Which of these 12 crystals that contain manganese reaches a band gap of 1.49 eV within 0.07 eV? Running them in turn with mBJ in VASP. Geometry came from an earlier relaxation with PBE, not with the method used here.

Mean atomic mass for all candidates, known beforehand:

```json
[
  {"candidate": "MnPbO4 (Cmmm)", "mean atomic mass (u)": 54.4},
  {"candidate": "K4MnZnTe4 (I222)", "mean atomic mass (u)": 78.7},
  {"candidate": "MnAlO3 (P-1)", "mean atomic mass (u)": 26.0},
  {"candidate": "MgMn2Se3 (Cmcm)", "mean atomic mass (u)": 61.8},
  {"candidate": "RbMnCuS2 (I-4m2)", "mean atomic mass (u)": 53.6},
  {"candidate": "Ti2MnNiO6 (R3)", "mean atomic mass (u)": 30.5},
  {"candidate": "MnCdTe2 (P3m1)", "mean atomic mass (u)": 105.6},
  {"candidate": "LiMnAsO4 (I-4)", "mean atomic mass (u)": 28.7},
  {"candidate": "Mn3CdTe4 (R3m)", "mean atomic mass (u)": 98.5},
  {"candidate": "MnSnO4 (Cmmm)", "mean atomic mass (u)": 39.6},
  {"candidate": "Mn2O3 (Ia-3)", "mean atomic mass (u)": 31.6},
  {"candidate": "ZrTiMn2O6 (R3)", "mean atomic mass (u)": 34.5}
]
```

We pick using a trend seen before in crystals that contain manganese. Those with a higher mean atomic mass mostly have a smaller band gap. The trend is not assumed beyond crystals that contain manganese. First candidate: MgMn2Se3. Band gap: 1.38 eV. Too low a result points to a lower mean atomic mass, and MnPbO4, at 54.4 u, is calculated next, yielding 0.36 eV. Wrong direction with MnPbO4, despite its mean atomic mass. Keep searching. Under target, so lower mean atomic mass next. Candidate MnAlO3, mean atomic mass 26.0 u. Result: 2.45 eV. Linear estimate for mean atomic mass: 39.0 u. MnSnO4 is closest among those left, with 39.6 u. Value 1.50 eV. This is the crystal we were looking for. The search ends.